Search over 12 crystals that contain hafnium for an elastic constant C33 of 384.09 GPa, to within 20.00 GPa. Calculations: PET-OMAD-S in UPET, one crystal at a time.

Table of volumes per atom for the candidates, taken from earlier calculations:

```
candidate   structure  volume per atom (Å³)
Hf2SN2       P6_3/mmc                13.888
CaHfCd2Sn4     P4/mmm                23.063
Hf2Ti2CN3         R3m                10.560
Hf4Ti2CN5       P-3m1                10.850
HfTa2Nb2N5     I4/mmm                10.690
Zr3Hf4N7         R-3m                11.550
HfNb2           P-3m1                18.664
HfVN2           P-6m2                 9.835
HfTiWN3          P3m1                10.229
Hf2TiC2N         P3m1                11.239
ZrHf2N2          R-3m                13.788
Hf3Sn3N8         R-3m                13.155
```

For crystals that contain hafnium, a larger volume per atom has mostly gone with a lower elastic constant C33 in earlier results. This guides the choice here.

Run 1: Hf4Ti2CN5, with an elastic constant C33 of 535.84 GPa. The value is too high, so the next pick has a larger volume per atom. Hf2SN2, with 13.888 Å³, gives 270.21 GPa. A straight line through the last two results puts the target at a volume per atom of about 12.586 Å³. Nearest of those left is Hf3Sn3N8, at 13.155 Å³, and it gives 339.50 GPa. Since the last result is too low, tried Zr3Hf4N7 (a smaller volume per atom, 11.550 Å³) and got 383.97 GPa. This is the crystal sought (target 384.09 GPa). Search stopped after four runs.